### Finding the biaxial strain in the (0001) plane that gives WSiC2 (P6_3mc) a target mean nearest-neighbour distance

Goal: a mean nearest-neighbour distance of 1.9003 Å for WSiC2 (P6_3mc), within 0.0010 Å, by varying the biaxial strain in the (0001) plane. All runs use MACE-MPA-0 in MACE 0.3.16. Each run must use one of the following settings: -3, -2, -1 and 0 %.

The first run, at −2 %, gives 1.9070 Å.

With the value too high, the search moves toward −3 % because stretching a crystal usually moves its atoms apart. That run gives 1.8998 Å. This meets the target 1.9003 Å within the tolerance. The search ends here, after two runs.